To find the share of Ti replaced by Zr that gives TiSiGe (F222) a density of 6.11 g/cm³ (within 0.03 g/cm³), I ran a series of r2SCAN calculations in the unnamed plane-wave code. Only the following settings can be run: 0, 25, 50, 75 and 100 %.

Starting at 0 %, the calculation gives 5.52 g/cm³. The first run used a setting at one end of the range, and its value came out too low. That leaves only the settings on one side, so the next run uses 50 %. It gives 5.82 g/cm³. The linear estimate from the last two runs is about 98 %. The nearest setting I can use is 100 %, and it gives 6.13 g/cm³. This result is close enough to 6.11 g/cm³, and the search ends after three runs.